Searching among films with (11-20) faces for a target electron affinity

Calculations with PBE in VASP are used to identify which of 12 films with (11-20) faces has an electron affinity of 3.73 eV, to within 0.08 eV. They are done one candidate at a time.

The table below lists the band gap of every candidate, taken from earlier calculations.

```
candidate           crystal structure             film  band gap (eV)
YAlO3(11-20)                     R-3c           10.6 Å           3.99
Al2CO(11-20)                    P-6m2           10.4 Å           2.33
Zn3TeSeS(11-20)                  P3m1            6.1 Å           1.91
Ga2BiSb(11-20)                    R3m            8.9 Å           0.28
SrCeO3(11-20)                    P3m1            3.9 Å           1.91
SiSn3(11-20)                      R3m  6.7 Å, H-capped           0.99
Al2In3As2P3(11-20)                R3m            6.2 Å           0.61
AlInSbAs(11-20)                   R3m            6.6 Å           0.36
Si3Ge(11-20)                      R3m  5.9 Å, H-capped           1.50
In4P3N(11-20)                     R3m            4.1 Å           1.57
BN(11-20)                    wurtzite            8.9 Å           3.82
RbKGeF6(11-20)                   P3m1            8.8 Å           5.26
```

Since earlier results for films with (11-20) faces show that a larger band gap mostly comes with a smaller electron affinity, the candidates are chosen with this in mind.

The first candidate is YAlO3(11-20), and its electron affinity comes out as 2.46 eV.

The value is below the target, which points to a smaller band gap. Accordingly, Si3Ge(11-20) (band gap 1.50 eV) is calculated and gives 3.33 eV.

The last two results indicate, by a linear estimate, a band gap of roughly 0.36 eV. Among those left, AlInSbAs(11-20) with 0.36 eV is nearest, and its result is 4.58 eV.

A straight line through the last two results puts the target at a band gap of about 1.14 eV. Of the remaining candidates, SiSn3(11-20) comes nearest (0.99 eV), and it gives 3.75 eV.

This agrees with the target of 3.73 eV within the tolerance, which identifies the crystal sought after four runs.